Tuning the density of In3TeSeS (Cm) by pressure

I want to find the pressure at which In3TeSeS (Cm) has a density of 5.93 g/cm³, within 0.04 g/cm³. For this, I run r2SCAN+D3(BJ) calculations in VASP 6.6.1. The protocol allows runs at 0, 1.5, 3 and 4.5 GPa and at no other settings.

Run 1 is at 0 GPa. It gives 5.17 g/cm³. The result so far is too low. Since pressure raises the density, I move to 3 GPa, which gives 5.72 g/cm³. I estimate the target at about 4.1 GPa with a straight line through the previous two runs. Running at 4.5 GPa, the nearest setting, I obtain 5.91 g/cm³. That meets the target of 5.93 g/cm³ within the tolerance, and the search ends after three runs.

All runs described so far are summarized below in the order in which I carried them out.

```
pressure (GPa),density (g/cm³)
0,5.17
3,5.72
4.5,5.91
```